Looking through crystals that contain gallium for a target value of maximum zone-centre phonon frequency without LO shift

Target: a maximum zone-centre phonon frequency without LO shift of 601 cm⁻¹, within 20 cm⁻¹, for one of 15 crystals that contain gallium. Calculations are done one at a time with PET-OMAD-S in UPET. Known mean atomic masses of the candidates:

```
candidate            mean atomic mass (u)
Sr6GaAs5 (P6_3/mcm)                  80.8
GaIn2Te2Se (P3m1)                   105.6
Y3GaIn2N6 (P4mm)                     54.2
GaSb (Pa-3)                          95.7
GaAlN2 (R-3m)                        31.2
Ga5SbAs4 (Imm2)                      77.0
Ga3AlAs4 (P3m1)                      67.0
Sc5GaN6 (C2/m)                       31.5
Ga2AsP (I-42d)                       61.3
AlGa2BAs4 (P3m1)                     59.6
Ga4SbAs2P (R3m)                      72.7
GaIn2SbAs2 (I-4m2)                   95.2
Ga2In3Sb4P (R3m)                    100.2
Al2GaInSb4 (Pmm2)                    90.7
Ga5In3Sb8 (Pm)                      104.2
```

Choice of candidate uses a trend from earlier results: among crystals that contain gallium, those with a higher mean atomic mass mostly have a lower maximum zone-centre phonon frequency without LO shift.

Beginning with Ga5SbAs4 gives 255 cm⁻¹.

The result is below target. Next comes Sc5GaN6, whose mean atomic mass is lower at 31.5 u, and it gives 673 cm⁻¹.

To bring the value down, Y3GaIn2N6 is chosen (mean atomic mass 54.2 u, higher). Result: 758 cm⁻¹.

Y3GaIn2N6 does not fit the trend and moves the value away from the target. The mean atomic mass cannot be the whole story. To bring the value down, Ga4SbAs2P is chosen (mean atomic mass 72.7 u, higher). Result: 348 cm⁻¹.

Drawing a straight line through the two latest points gives a mean atomic mass of roughly 61.3 u. Ga2AsP, with 61.3 u, is nearest and yields 359 cm⁻¹.

To bring the value up, AlGa2BAs4 is chosen (mean atomic mass 59.6 u, lower). Result: 595 cm⁻¹.

Close enough to 601 cm⁻¹, so this crystal is the answer. Stopped after six runs.